Runs with r2SCAN in VASP determine at which biaxial strain in the (10-10) plane the density of LaGa3Pd2 (P6/mmm) comes to 8.347 g/cm³, within 0.020 g/cm³. Runs are possible only at the following settings: -1.2, 0, +1.2 and +2.4 %.

At 0 % the result is 8.466 g/cm³.

The value so far is too high. Since stretching a crystal usually lowers its density, the next run uses +2.4 %, which gives 8.229 g/cm³.

A straight line through the last two runs reaches the target at about +1.2 %. The nearest available setting, +1.2 %, gives 8.347 g/cm³.

The result is within the tolerance, and the search stops.